# On the biaxial strain in its plane required for a chosen film height in PtSeS (single layer)

At which biaxial strain in its plane does the film height of PtSeS (single layer) come to 2.618 Å, within 0.005 Å? This question is addressed by rVV10 calculations performed with Quantum ESPRESSO 7.5. Runs are available exclusively at -0.8, 0, +0.8 and +1.6 %, and no intermediate settings were examined.

At +1.6 %, the first run returns 2.555 Å. The starting setting lay at the end of the available range and produced a value that was too low. Only settings on one side are thus admissible, and 0 %, tested next, gives 2.618 Å. The target is reproduced within the tolerance, and the search terminates at this point.